# Screening the basal-plane Drude plasma energy of crystals of space group I4/mmm that contain ruthenium

The question is which of 11 crystals of space group I4/mmm that contain ruthenium has a basal-plane Drude plasma energy of 8.0 eV, within 0.2 eV. The basal-plane Drude plasma energy is calculated with PBE in VASP, one candidate at a time.

For each candidate, the volume per atom is known from earlier calculations and appears in the following table.

\begin{tabular}{lr}
\hline
candidate & volume per atom (Å³) \\
\hline
LaRu2Ge2 & 19.063 \\
Al3Ru2 & 13.812 \\
PtRu4 & 14.183 \\
BaRu2Bi2 & 26.571 \\
LaRu2As2 & 19.197 \\
IrRu4 & 13.947 \\
BaRu2P2 & 20.061 \\
LaRu2Si2 & 17.951 \\
LaRu2P2 & 17.787 \\
YRu2P2 & 15.730 \\
Ru2Ge3 & 14.905 \\
\hline
\end{tabular}

Earlier results for crystals of space group I4/mmm that contain ruthenium show that those with a larger volume per atom mostly have a lower basal-plane Drude plasma energy, and this guides the choice of candidates.

The first candidate is YRu2P2, with a basal-plane Drude plasma energy of 3.6 eV.

The value is too low, which points to a smaller volume per atom. The next candidate, IrRu4 at 13.947 Å³, gives 9.2 eV.

The last two results, taken along a straight line, suggest a volume per atom of roughly 14.329 Å³. Among the candidates left, PtRu4 with 14.183 Å³ is the closest match and gives 8.1 eV.

This crystal meets the target of 8.0 eV, so the search ends after three runs.